# Finding the biaxial strain in the (001) plane at which Mg7SiN6 (Ibam) reaches a given band gap

The task is to determine at which biaxial strain in the (001) plane the band gap of Mg7SiN6 (Ibam) comes to 1.731 eV within 0.010 eV. Each run is a PBE calculation in Quantum ESPRESSO. We are restricted to the settings -1.6, -0.8, 0, +0.8 and +1.6 %, and no other runs can be performed.

We begin at 0 % and obtain 1.591 eV. That lies too low, but with only one result we cannot yet tell which way to move. A second run at −0.8 % gives 1.663 eV. If the last two results are joined by a straight line, the target falls at about −1.56 %. We calculate at −1.6 %, the available setting nearest to it, and get 1.733 eV. That is close enough to 1.731 eV to meet the tolerance, and the search is therefore finished.